Target volume per atom for MoB2 (P6/mmm): scan of biaxial strain in the (0001) plane

The volume per atom of MoB2 (P6/mmm) is to reach 8.55 Å³ within 0.01 Å³. The biaxial strain in the (0001) plane needed is found by calculations with PET-OMAD-S in UPET 0.3.1. The available settings are limited to -3, -2, -1 and 0 %.

At 0 % the value is 8.63 Å³.

As stretching a crystal usually gives it more volume, a value that is too high points to −1 %. That run gives 8.55 Å³. That matches 8.55 Å³ within tolerance, and the search stops here, after two runs.